The goal is a bulk modulus of 66 GPa, within 1 GPa. The candidates are 10 crystals of space group Pm that contain phosphorus. We calculate them one after the other with PBEsol, using the unnamed plane-wave code.

Earlier calculations provide one more number per candidate, the mean nearest-neighbour distance. See the table.

| candidate | mean nearest-neighbour distance (Å) |
|---|---|
| Al2Ga3In2BP8 | 2.2888 |
| Al6Sb3As2P | 2.4853 |
| Al2Ga4P3N3 | 2.0497 |
| In6Sb3As2P | 2.6564 |
| AlGaSbP | 2.4620 |
| AlGa2BP4 | 2.1687 |
| Ga6Sb3As2P | 2.4721 |
| AlGa3SbAs2P | 2.4351 |
| Al3Ga2InP6 | 2.3704 |
| Ga6SbAs2P3 | 2.3929 |

Earlier results for crystals of space group Pm that contain phosphorus show a pattern. Those with a larger mean nearest-neighbour distance mostly have a lower bulk modulus. This guides our choice. The first candidate is Ga6Sb3As2P. The calculation gives 60 GPa. This falls short. We try AlGa3SbAs2P, with a smaller mean nearest-neighbour distance of 2.4351 Å. It gives 68 GPa. A straight line through the last two results reaches the target at a mean nearest-neighbour distance of about 2.4444 Å. The nearest remaining candidate is AlGaSbP, with 2.4620 Å. We get 66 GPa. This is the crystal we were looking for.